This exercise finds the biaxial strain in the (010) plane giving Ti3NbO8 (Pmm2) a density of 2.851 g/cm³, within 0.006 g/cm³. All runs are PBE calculations in VASP. The choice of settings is limited to -2.4, -1.2, 0, +1.2 and +2.4 %.

We start at +2.4 % and obtain 2.778 g/cm³. The value so far is too low. Since stretching a crystal usually lowers its density, the next run uses +1.2 %. It gives 2.808 g/cm³. The last two runs define a line that meets the target near −0.5 %. Running at 0 %, the nearest setting, gives 2.839 g/cm³. The step helped but was too small. At −1.2 % the result is 2.870 g/cm³. Between the neighbouring settings −1.2 % and 0 % the result passes the target of 2.851 g/cm³, yet neither falls within the tolerance. The closer one is 0 %, at 2.839 g/cm³. By linear interpolation the target would be reached at about −0.5 %.